Which of 12 crystals with the zinc-blende structure has a band gap of 3.09 eV, within 0.20 eV? The band gap is calculated with HSE06+D3(BJ) in VASP 6.6.1, one candidate at a time. The structures used here come from an earlier relaxation with PBEsol. Known values of the mean atomic mass for the candidates are listed here.

```
candidate  mean atomic mass (u)
BAs                          43
SiC                          20
CuI                          95
CdS                          72
AlSb                         74
GaN                          42
GaBi                        139
GaP                          50
AlN                          20
BN                           12
ZnTe                         96
InN                          64
```

For crystals with the zinc-blende structure, earlier results link mean atomic mass and band gap: where the mean atomic mass is higher, the band gap is mostly smaller. This trend guides the choice.

1. Starting with CuI, the band gap comes out as 2.69 eV.
2. Below the target: the next choice is AlSb, with a lower mean atomic mass of 74 u, giving 1.82 eV.
3. The result for AlSb moved away from the target, against the rule of thumb. So the mean atomic mass is not all that counts, and the search goes on. Since the result is below the target, a crystal with a lower mean atomic mass comes next. GaN, at 42 u, gives 3.05 eV.

This crystal is the one sought, and the search ends.